Tuning the mean nearest-neighbour distance of NbNiSi (half-Heusler) by biaxial strain in the (111) plane

The question is which biaxial strain in the (111) plane gives NbNiSi (half-Heusler) a mean nearest-neighbour distance of 2.376 Å, within 0.002 Å. Runs at several settings with LDA in VASP answer it. For reference, the available settings are -2.25, -1.5, -0.75 and 0 %, and no others.

We begin at 0 %, which gives 2.415 Å. The current value is too high. From physics, stretching a crystal usually moves its atoms apart, so the search steps to −1.5 %. This gives 2.390 Å.

A linear estimate from the last two runs puts the target near −2.34 %. The closest setting that can be used is −2.25 %, and it gives 2.377 Å. This lies within the tolerance, so the search ends after three runs.